Matching a desired minimum direct gap within a set of crystals that contain arsenic

Suppose we need a crystal with a minimum direct gap of 5.45 eV, within 0.09 eV, from a set of 12 crystals that contain arsenic. Calculations with LAK in VASP are done for one candidate after another. The candidates and their known mean atomic mass are these:

| candidate | mean atomic mass (u) |
|---|---|
| Al4As3P (Pmm2) | 45 |
| GaBAs2 (R3m) | 58 |
| K4CdAs2 (R-3m) | 60 |
| Al2AsP (R3m) | 40 |
| GaAlAs2 (P-4m2) | 62 |
| Al4As3P (Cm) | 45 |
| TaRuAs (half-Heusler) | 119 |
| Ga2AsP (P-4m2) | 61 |
| BaZnAsF (P4/nmm) | 74 |
| AlAs (wurtzite) | 51 |
| GaBAs2 (P-4m2) | 58 |
| B3AsO6 (C2) | 20 |

The choice is guided by a trend seen in earlier results for crystals that contain arsenic: a higher mean atomic mass mostly comes with a smaller minimum direct gap.

The first candidate is Al4As3P (Pmm2), and its minimum direct gap comes out as 2.16 eV.

The value lies below the target, so the next candidate should have a lower mean atomic mass. We choose B3AsO6 (20 u) and obtain 5.50 eV.

That settles the search: this crystal is the one that was looked for.